Screening crystals of space group P31m for a target volume per atom

The question was which of 10 crystals of space group P31m had a volume per atom of 32.176 Å³, within 0.500 Å³. I calculated the volume per atom for one candidate at a time with PET-OMat-S in UPET 0.3.1. The mean atomic mass of each candidate was already known and is listed below.

\begin{tabular}{lr}
\hline
candidate & mean atomic mass (u) \\
\hline
Al2In3BSb3P3 & 72 \\
Al2GaIn3As3P3 & 65 \\
Cd6Te3Se2S & 104 \\
GaB5P6 & 26 \\
Si2GeSn & 62 \\
ScAl2In3N6 & 44 \\
B6As2PN3 & 24 \\
Al5InAs6 & 58 \\
Ga6P5N & 49 \\
Si8GeSn3 & 54 \\
\hline
\end{tabular}

I relied on a trend seen in earlier results for crystals of space group P31m: a higher mean atomic mass mostly came with a larger volume per atom. My first pick was Ga6P5N, with a result of 19.058 Å³. The result fell short, so the next pick was Cd6Te3Se2S, which has a higher mean atomic mass (104 u). That gave 32.366 Å³. Since that was close enough to 32.176 Å³, this crystal was the one sought.